Matching a wanted defect formation energy among lithium vacancies

Can one of 15 lithium vacancies reach a defect formation energy of 1.046 eV? A match within 0.100 eV counts. We test candidates one after another with PBE, run in VASP.

For each candidate, the outward shift of the neighbours comes from earlier calculations. They are listed here.

```
candidate   crystal structure                                                                defect  mean outward shift of neighbours (Å)
LiCoO2                   R-3m                                          Li vacancy, cell of 27 atoms                                 0.051
LiPd2Sb               Heusler                                          Li vacancy, cell of 31 atoms                                -0.007
Li2NbMn3O8               C2/m                                          Li vacancy, cell of 27 atoms                                 0.051
LiSbTe2                  R-3m  Li vacancy, −1% biaxial strain in the (0001) plane, cell of 27 atoms                                 0.024
LiB2C4                   Cmmm                                          Li vacancy, cell of 27 atoms                                 0.021
Li2Mg4NiPt               R-3m                                          Li vacancy, cell of 31 atoms                                -0.113
Li2PtOsO6                 R-3                                          Li vacancy, cell of 39 atoms                                 0.035
LiHg                CsCl type                                          Li vacancy, cell of 31 atoms                                -0.068
KLiHfN2                 P-4m2                                          Li vacancy, cell of 29 atoms                                 0.105
LiIn2Pt               Heusler                                          Li vacancy, cell of 31 atoms                                -0.089
LiGa4Ru                P4/mmm                                          Li vacancy, cell of 23 atoms                                -0.063
LiHO                        –                                   Li vacancy, sheet, cell of 23 atoms                                -0.047
LiAg3O2                  Ibam                                          Li vacancy, cell of 23 atoms                                 0.238
Li2LaAl               Heusler                                          Li vacancy, cell of 31 atoms                                -0.056
LiAlAg2               Heusler                                          Li vacancy, cell of 31 atoms                                -0.067
```

Earlier results give a useful hint, at least for lithium vacancies. The outward shifts of the neighbours and defect formation energies mostly move together. So a candidate with a larger outward shift of the neighbours likely has a higher defect formation energy.

For the Li vacancy in LiPd2Sb, the first candidate, the defect formation energy is 1.452 eV. To bring the value down, we need a smaller outward shift of the neighbours. The Li vacancy in LiHO has -0.047 Å and gives 4.860 eV. The rule of thumb fails for the Li vacancy in LiHO. Its result lies further off. Clearly the outward shift of the neighbours is not the only factor, so the search goes on. To bring the value down, we need a smaller outward shift of the neighbours. The Li vacancy in LiIn2Pt has -0.089 Å and gives 0.323 eV. A straight line through the last two results puts the target at an outward shift of the neighbours of about -0.082 Å. Of the crystals left, the Li vacancy in LiHg comes closest, at -0.068 Å. It gives 0.984 eV. That is close enough to 1.046 eV. The search among the crystals ends here.